**Screening films that contain oxygen by minimum direct gap**

Using PBE in SIESTA, we calculate the minimum direct gap of 8 films that contain oxygen one after another until one reaches 1.749 eV within 0.100 eV. For each candidate, the mean nearest-neighbour distance is known from earlier calculations and appears in the table below.

| candidate | crystal structure | film | mean nearest-neighbour distance (Å) |
|---|---|---|---|
| ZrHfO4(010) | Pmmn | 3.6 Å | 1.9970 |
| Na2O(111) | antifluorite | 9.6 Å | 2.4370 |
| SiO2(0001) | P3_221 | 9.1 Å | 1.6138 |
| CsRbO(11-20) | – | 8 Å, Rb at the surface | 2.5880 |
| Mg2CdO3(110) | I4/mmm | 4.4 Å | 2.1432 |
| BeO(10-10) | wurtzite | 11.7 Å | 1.6112 |
| MgZn2O3(001) | Immm | 18.0 Å | 2.1146 |
| HfTiO4(100) | Pmn2_1 | 5.8 Å | 1.8494 |

In earlier results for films that contain oxygen, the minimum direct gap is mostly smaller where the mean nearest-neighbour distance is larger. This guides which candidate we examine next.

Starting with ZrHfO4(010), we find a minimum direct gap of 3.763 eV. The value exceeds the target, and we choose Na2O(111), whose mean nearest-neighbour distance is larger at 2.4370 Å. It gives 1.716 eV. This crystal therefore matches the target of 1.749 eV, and the search stops after two runs.